## Which of the crystals that contain zinc has the wanted effective hole mass

Which crystal, of 13 crystals that contain zinc, reaches an effective hole mass of 0.80 mₑ, within 0.07 mₑ? Candidates are calculated singly with PBE+D3(BJ) in CP2K. The crystal structures were relaxed beforehand with PBEsol. Known values of the band gap, from earlier calculations:

| candidate | band gap (eV) |
|---|---|
| ZnCd7Se8 (P3m1) | 0.7 |
| ZnCdC2O6 (R32) | 3.3 |
| Zn2CdTeSe2 (P3m1) | 0.6 |
| MgZn2CdO4 (Cm) | 0.9 |
| Ca2ZnN2 (I4/mmm) | 0.7 |
| Zn6TeSe3S2 (P2) | 0.5 |
| MgZn3CdO5 (Cm) | 0.8 |
| MgZn2Cd2O5 (Cm) | 0.5 |
| NaZnSiHO4 (P2_12_12_1) | 3.6 |
| MgZnO2 (Cm) | 1.9 |
| Zn2Cd4Se3S3 (Pc) | 0.9 |
| MgZn4CdO6 (R3) | 0.9 |
| MgZnCdS3 (P3m1) | 1.8 |

Earlier results for crystals that contain zinc show that those with a larger band gap mostly have a larger effective hole mass. This guides the choice of candidate.

1. The first candidate is MgZnCdS3, with an effective hole mass of 0.46 mₑ.
2. That is too low, so the next candidate has a larger band gap: ZnCdC2O6, at 3.3 eV. It gives 2.07 mₑ.
3. A linear estimate from the last two results gives a band gap of about 2.1 eV. The closest remaining candidate is MgZnO2, with 1.9 eV. It gives 0.85 mₑ.

This is the crystal that was looked for, so the search ends.